At which uniaxial strain along z does the energy above the undeformed crystal of GaCuSe2 (chalcopyrite) come to 1.3 meV/atom, within 0.2 meV/atom? This was determined from PBE calculations in the unnamed plane-wave code. Within this study, runs can be made at +0.75, +1.5, +2.25 and +3 % and at no other setting.

The first run, at +3 %, gives 5.2 meV/atom. At this stage the result was too high. It is known that the energy rises as the crystal is deformed further, so +2.25 % was chosen next, giving 2.9 meV/atom. Because the previous step did not go far enough, the next run was at +1.5 %. It gives 1.3 meV/atom. Since this result is within the tolerance, no further runs were needed. In total, the search took three runs.

For completeness, the table below gives every run described above in chronological order.

| strain (%) | energy above the undeformed crystal (meV/atom) |
|---|---|
| 3 | 5.2 |
| 2.25 | 2.9 |
| 1.5 | 1.3 |